## Strain along [001] under uniaxial stress needed to reach a target minimum direct gap in BaCdBiF (P4/nmm)

The task is to find the strain along [001] under uniaxial stress at which BaCdBiF (P4/nmm) has a minimum direct gap of 1.51 eV, to within 0.01 eV. The calculations use PBE0@PBE in GPAW 26.7.0. Before these calculations, the structures had been relaxed with another method, PBE. For this question, results exist at -1, 0, +1 and +2 % only.

We begin at 0 %, where the calculation gives 1.43 eV. The value is below the target. One run alone does not show the direction, so we try +2 % next and obtain 1.51 eV. This meets the target within the tolerance, and the search stops after two runs.